Which of the sheets that contain sulfur has the wanted minimum direct gap

Among 11 sheets that contain sulfur, we look for one with a minimum direct gap of 1.13 eV, within 0.06 eV. Each candidate is calculated in turn with optB88-vdW in CP2K.

Earlier calculations give the mean nearest-neighbour distance of each candidate:

| candidate | form | mean nearest-neighbour distance (Å) |
|---|---|---|
| ZrHfSe2S2 | 2 layers | 2.5977 |
| Hf3Te2Se3S | single layer | 2.6818 |
| CdSnBi2S6 | single layer | 2.5943 |
| Al2SeS | 2 layers | 2.4012 |
| Ge5Sn3Se5S3 | single layer | 2.5938 |
| CdSnSb2S6 | single layer | 2.4889 |
| CdSnAs2S6 | single layer | 2.3329 |
| Sb2S3 | single layer | 2.7599 |
| Ge2SeS | single layer | 2.5025 |
| ZrHf2S6 | 2 layers | 2.5518 |
| CdSnP2S6 | single layer | 2.2072 |

Previous work on sheets that contain sulfur shows that their mean nearest-neighbour distances and minimum direct gaps mostly move in opposite directions, which guides the selection.

Starting with CdSnAs2S6, we obtain a minimum direct gap of 1.44 eV.

To lower the result, we choose Al2SeS, whose mean nearest-neighbour distance of 2.4012 Å is larger. The calculation gives 2.60 eV.

Against the rule of thumb, Al2SeS lies further from the target. Other factors than the mean nearest-neighbour distance play a part, and we go on. To lower the result, we choose Sb2S3, whose mean nearest-neighbour distance of 2.7599 Å is larger. The calculation gives 1.15 eV.

Its value matches the target of 1.13 eV within the tolerance, so this is the crystal the search looked for.